### Biaxial strain in the (001) plane as a control parameter for the volume per atom of Sr2HfRuO6 (I4/m)

Calculations with PBEsol in GPAW are used to locate the biaxial strain in the (001) plane at which Sr2HfRuO6 (I4/m) has a volume per atom of 13.11 Å³, within 0.03 Å³. Calculations are available only at -1, 0, +1 and +2 %.

A first calculation at 0 % yields 12.73 Å³. So far the value is too low. It is known that stretching a crystal usually gives it more volume. The next run accordingly used +2 % and obtained 13.11 Å³. With this result inside the tolerance, the search is complete.